The question is which pressure brings the density of V (diamond) to 4.41 g/cm³, within 0.01 g/cm³. Calculations with PBEsol in the unnamed plane-wave code answer it. Runs are possible only at -2, -1, 0, 0.3, 0.7, 1.5, 3 and 7.5 GPa.

First setting: 0 GPa. Result: 4.39 g/cm³. So far the result is too low. Since pressure raises the density, the next setting is 0.7 GPa. It gave 4.44 g/cm³. The linear estimate from the last two runs is about 0.28 GPa. The closest setting on offer is 0.3 GPa. The result is 4.41 g/cm³. This matches the target within the tolerance. The search ends here.